### Screening crystals with the Heusler structure for a given value of Debye temperature

One candidate at a time, PBE calculations in VASP give the Debye temperature of 17 crystals with the Heusler structure, with the aim of reaching 382 K within 10 K.

The table below collects the volume per atom of the candidates, as found in earlier calculations.

```
candidate,volume per atom (Å³)
MgScAg2,19.34
ZrCu2Hg,16.48
TiTaMo2,16.39
NbAlFe2,12.89
TiNbMo2,16.32
Al2CoCu,12.44
MnGaCo2,11.67
ScInPd2,17.88
MgFeCo2,12.26
Ta2OsW,16.55
Li2LaSn,21.71
VAlFe2,11.58
Li2LaPb,22.61
InFeCo2,13.33
YZn2Cu,17.49
Li2LaIn,22.64
TaAlFe2,12.88
```

Since earlier results for crystals with the Heusler structure show that those with a larger volume per atom mostly have a lower Debye temperature, the volume per atom of each candidate offered a guide to where its Debye temperature would lie. The first result is that of Ta2OsW: 350 K. The result lies below the target. The next candidate therefore has a smaller volume per atom: TiNbMo2, at 16.32 Å³, which gives 296 K. The result for TiNbMo2 moved away from the target, against the rule of thumb, so the volume per atom is not all that counts. The search continues. With the value too low, a candidate with a smaller volume per atom follows. InFeCo2, whose volume per atom is 13.33 Å³, gives 376 K. This matches the target of 382 K, so the search stops with this crystal.